### SiC (P3m1): median optical transition energy controlled by strain along [1-100] under uniaxial stress

Question: at which strain along [1-100] under uniaxial stress does the median optical transition energy of SiC (P3m1) reach 7.24 eV, within 0.01 eV? Calculations with PBEsol in GPAW answer it. Runs are possible only at the following settings: -2, -1, 0, +1 and +2 %.

First run: 0 %, giving 7.17 eV. The value is below the target, but one run cannot show the direction. At +2 % the result is 7.08 eV.

By a straight line through the last two points, the target lies at about −1.6 %. −2 % is nearest and gives 7.24 eV. The target 7.24 eV is met within the tolerance, and the search ends.